Biaxial strain in its plane and the density of states near the Fermi level of GeTeSe (single layer)

Task: find the biaxial strain in its plane at which GeTeSe (single layer) has a density of states near the Fermi level of 0.61 states/eV per atom (tolerance 0.01 states/eV per atom). Method: PBEsol, in GPAW. Only the settings -1, -0.5, 0, +0.5 and +1 % are available for calculation.

First result, at 0 %, is 0.58 states/eV per atom.

The result falls short of the target. To find the direction, a second run is made at −0.5 %, giving 0.61 states/eV per atom.

The result lies within the tolerance around the target 0.61 states/eV per atom. The search stops after two runs.